# The pressure required for a chosen lattice parameter a in Cs2PbF6 (Fm-3m)

The task is to find the pressure that puts the lattice parameter a of Cs2PbF6 (Fm-3m) at 9.05 Å, with a tolerance of 0.02 Å. We calculate with r2SCAN, using VASP 6.6.1. The available settings are 0, 0.5, 1 and 2 GPa. There are no runs at any other setting.

The first calculation, at 2 GPa, yields 8.92 Å. Current value: too low. The physics says that pressure usually shortens the lattice parameters, so the next setting is 0.5 GPa, and it yields 9.13 Å. A straight line through the last two runs reaches the target at about 1.07 GPa. The nearest available setting is 1 GPa, which gives 9.05 Å. That meets the target of 9.05 Å within the tolerance, which ends the search.

All runs so far, in the sequence in which they were made, are collected below.

| pressure (GPa) | a (Å) |
|---|---|
| 2 | 8.92 |
| 0.5 | 9.13 |
| 1 | 9.05 |